### Target volume per atom for BaCaTi2O6 (Amm2): search over biaxial strain in the (001) plane

We search for the biaxial strain in the (001) plane that brings the volume per atom of BaCaTi2O6 (Amm2) to 12.084 Å³, allowing 0.010 Å³, using r2SCAN in VASP. We can run the calculation at -1.5, -1, -0.5 and 0 %, but not at any other setting.

Starting from 0 %, the calculation returns 12.248 Å³.

So far the result is too high. It is known that stretching a crystal usually gives it more volume. This points to -1 % as the next setting, which yields 12.084 Å³. With this, the target is met and the search is complete.